# Finding the biaxial strain in the (0001) plane that gives BN (P-6m2) a chosen strain normal to the plane

For BN (P-6m2), the strain normal to the plane is to be brought to 0.30 % within 0.07 % by choosing the biaxial strain in the (0001) plane. Runs use GFN1-xTB in tblite. Calculations are limited to -3, -1.5, +1.5 and +3 %.

The search begins at +3 %, which gives -0.76 %.
So far the result is too low. It is known that a crystal that is stretched in a plane usually gets thinner across it. The search therefore moves to +1.5 %, which gives -0.32 %.
A straight line through the last two runs reaches the target at about -0.6 %. The nearest available setting, -1.5 %, gives 0.30 %.
That is within the tolerance, so the search ends here.

Summary of every run, earliest first.

```
strain (%)	normal strain (%)
3	-0.76
1.5	-0.32
-1.5	0.30
```